### On the biaxial strain in the (001) plane required for a given density of Mg3CuO4 (Pm-3m)

The question considered here is which biaxial strain in the (001) plane gives Mg3CuO4 (Pm-3m) a density of 4.500 g/cm³, to within 0.006 g/cm³. It is answered with r2SCAN calculations carried out in VASP. The set of settings at which calculations were possible is limited to -1, -0.5, 0, +0.5 and +1 %.

The search begins at -0.5 %, where the value obtained is 4.545 g/cm³. Given that the present result is too high, and given that stretching a crystal usually lowers its density, the appropriate next setting is +0.5 %. It gives 4.489 g/cm³. Since the results at -0.5 % and +0.5 % bracket the target, a run is made at 0 %, which lies between them. The value obtained is 4.517 g/cm³. No setting satisfies the requirement. The target, 4.500 g/cm³, falls between the results obtained with the neighbouring settings 0 % and +0.5 %, and neither is within the tolerance. Setting +0.5 % comes nearest, with 4.489 g/cm³. Interpolating linearly between the two gives approximately +0.30 %.

A summary of all runs, in the sequence in which they were made, is provided below.

| strain (%) | density (g/cm³) |
|---|---|
| -0.5 | 4.545 |
| 0.5 | 4.489 |
| 0 | 4.517 |